Among 9 crystals that contain strontium, the aim is to find one whose formation energy equals −2.556 eV/atom to within 0.100 eV/atom. Candidates are calculated one after another with r2SCAN in VASP 6.6.1. The following table reports the mean nearest-neighbour distance of each candidate from earlier calculations.

| candidate | structure | mean nearest-neighbour distance (Å) |
|---|---|---|
| BaSrTi2Te6 | P-6m2 | 2.983 |
| Sr2ScNbO6 | P4/mmm | 2.135 |
| SrAl2PbO6 | I-42m | 2.001 |
| BaSr3Sn2O8 | Cm | 2.176 |
| SrZrNi2Sb2 | R3m | 2.615 |
| Sr3ZrTi2O9 | Cmmm | 2.113 |
| Sr2CrO4 | I4/mmm | 2.093 |
| Sr2VInO6 | P4/mmm | 2.100 |
| SrYPb6 | Fm-3m | 3.484 |

The choice of candidates is guided by earlier results for crystals that contain strontium, in which a larger mean nearest-neighbour distance mostly coincides with a higher formation energy.

The first candidate is SrYPb6, with a formation energy of −0.418 eV/atom.

Because the result is too high, SrZrNi2Sb2 is calculated next. Its mean nearest-neighbour distance of 2.615 Å is smaller, and it yields −0.767 eV/atom.

This result is too high, so the next candidate has a smaller mean nearest-neighbour distance: SrAl2PbO6, with 2.001 Å. It gives −2.572 eV/atom.

The crystal therefore meets the requirement, and no further candidate is examined.